The question addressed was at which biaxial strain in the (001) plane the volume per atom of MnFeCo2 (Imm2) attains 11.232 Å³, within 0.040 Å³. It was answered by PET-OMat-S calculations performed with UPET. No runs can be carried out except at -2.4, -1.2, 0, +1.2 and +2.4 %.

The search was started at +1.2 %. The result was 11.853 Å³. A value that is too high has been obtained up to this point. Since stretching a crystal usually gives it more volume, the setting 0 % is selected next, and the result is 11.648 Å³. Drawing a straight line through the last two points yields about -2.4 % for the target. The next run was therefore performed at -2.4 %, giving 11.222 Å³. The tolerance is met, and the search is concluded with three runs in total.